The task is to find which of 15 crystals that contain tellurium has a minimum direct gap of 1.00 eV, within 0.04 eV. The minimum direct gap is calculated for one candidate at a time with LDA in CP2K.

For each candidate, the mean atomic mass is known in advance. The values are as follows.

```
candidate           mean atomic mass (u)
K2Te3 (Pnma)                          92
Cd4TeSe3 (Pmm2)                      102
Mg4TeSe3 (R3m)                        58
Mg3Hg3Te5Se (P3m1)                   116
ZnPbTe2 (P3m1)                       132
ZnAl2Te4 (P-42m)                      90
Zn5TeSe4 (I-4m2)                      77
Mg6CdTe4Se3 (R3m)                     72
SnPb4Te4Se (R3m)                     154
Zn6Te5Se (P3m1)                       92
NaAlTe2 (I4/mcm)                      76
GeBi2Te2Se2 (R3m)                    129
Cd4Te3S (Cm)                         108
Mo2TeS3 (P3m1)                        69
LaYTe3 (P3m1)                        122
```

For crystals that contain tellurium, earlier results indicate that the minimum direct gap is mostly smaller where the mean atomic mass is higher. This trend is used to select the next candidate. For the first candidate, Mg6CdTe4Se3, the minimum direct gap comes out as 1.06 eV. With the value too high, the next choice is Zn5TeSe4, whose mean atomic mass of 77 u is higher. The calculation gives 0.98 eV. This meets the target within the tolerance, and the crystal sought is thus identified.